The task is to pick from 9 crystals that contain gallium the one whose band gap is 1.69 eV, to within 0.10 eV. Each candidate in turn is calculated with LDA, using SIESTA. PBE was used for the relaxation that preceded these calculations.

We already have the mean atomic mass for all candidates. The table lists it.

```json
[
  {"candidate": "Mn2GaSi", "structure": "Pmn2_1", "mean atomic mass (u)": 52},
  {"candidate": "ScGaN2", "structure": "P3m1", "mean atomic mass (u)": 36},
  {"candidate": "GaTlSe2", "structure": "I222", "mean atomic mass (u)": 108},
  {"candidate": "Mg2ScGa3O8", "structure": "Cm", "mean atomic mass (u)": 31},
  {"candidate": "Ga5In3As4N4", "structure": "P3m1", "mean atomic mass (u)": 66},
  {"candidate": "ScAl2GaN4", "structure": "Pm", "mean atomic mass (u)": 28},
  {"candidate": "Ga3BP4", "structure": "P-43m", "mean atomic mass (u)": 43},
  {"candidate": "GaCo", "structure": "CsCl type", "mean atomic mass (u)": 64},
  {"candidate": "AlGaAsP", "structure": "R3m", "mean atomic mass (u)": 51}
]
```

Earlier results for crystals that contain gallium link the two properties: a higher mean atomic mass usually means a smaller band gap. We use this to choose. First comes Mg2ScGa3O8, with a result of 2.39 eV. The result exceeds the target, so a higher mean atomic mass is needed. Ga3BP4 has 43 u and gives 1.11 eV. A straight line through the last two results puts the target at a mean atomic mass of about 38 u. The closest remaining candidate is ScGaN2, at 36 u. It gives 2.31 eV. After three runs, no crystal reached the target of 1.69 eV. The results and the search rule point to a mean atomic mass between 36 u and 43 u. None of the untried candidates falls there. The closest was Ga3BP4, with 1.11 eV.